Which of 13 crystals of space group Imm2 reaches a mean nearest-neighbour distance of 1.740 Å, to within 0.030 Å? Candidates are calculated in turn with PET-OMat-S in UPET. The table gives the known mean atomic mass of every candidate.

```
candidate,mean atomic mass (u)
BaSrZr2O6,50.34
NiIrRuSi6,57.83
TiSnP2N6,31.26
GaIn2SbP2,80.51
Cd4HgS5,81.05
CoCuAg,76.78
Al2Ga3P5,41.80
Ta2Nb2WC5,79.16
Hf3Ti,145.83
Nb3VN4,48.21
Ca2MgCdPd,64.66
In5As4P,90.48
Ga3SbP2,65.48
```

Earlier results show a trend among crystals of space group Imm2: the mean atomic mass and the mean nearest-neighbour distance mostly rise together, so a higher mean atomic mass points to a larger mean nearest-neighbour distance. The candidates are chosen accordingly. Calculation starts with Al2Ga3P5, whose mean nearest-neighbour distance comes out at 2.382 Å. This is too high, so a crystal with a lower mean atomic mass is next: TiSnP2N6, with 31.26 u. It gives 1.721 Å. This crystal is the one sought, which ends the search after two runs.